Finding a crystal of a chosen band gap among crystals that contain boron

Among 12 crystals that contain boron, one with a band gap of 1.8 eV, within 0.1 eV, is to be found. Candidates are calculated one at a time with LDA in SIESTA.

The candidates and their mean nearest-neighbour distance, taken from earlier calculations:

| candidate | structure | mean nearest-neighbour distance (Å) |
|---|---|---|
| NbFeB | P-62m | 2.241 |
| AlBN2 | P-6m2 | 1.645 |
| TiBPN | P-6m2 | 1.889 |
| ScBN2 | R3m | 1.691 |
| BN | wurtzite | 1.554 |
| InBSb2 | P3m1 | 2.419 |
| Al2GaBSb2As2 | Cm | 2.326 |
| GaBPN | P-6m2 | 1.845 |
| Al5B2Sb2As5 | R3m | 2.341 |
| BN | NiAs type | 1.741 |
| BC2N | Pmm2 | 1.539 |
| AlIn3B2As6 | Cm | 2.273 |

Among crystals that contain boron, a larger mean nearest-neighbour distance has mostly gone with a smaller band gap in earlier results. The choice is guided by this.

A first calculation, for Al5B2Sb2As5, gives 0.8 eV. Since the last value falls short of the target, a candidate with a smaller mean nearest-neighbour distance is chosen. AlIn3B2As6 (2.273 Å) gives 0.0 eV. Against the rule of thumb, AlIn3B2As6 moved the result away from the target. Clearly the mean nearest-neighbour distance is not the only factor, and the search goes on. Since the last value falls short of the target, a candidate with a smaller mean nearest-neighbour distance is chosen. TiBPN (1.889 Å) gives 0.0 eV. The result is too low, so a crystal with a smaller mean nearest-neighbour distance is taken next: BC2N, with 1.539 Å. It gives 1.7 eV. This crystal is the one sought, and the search ends.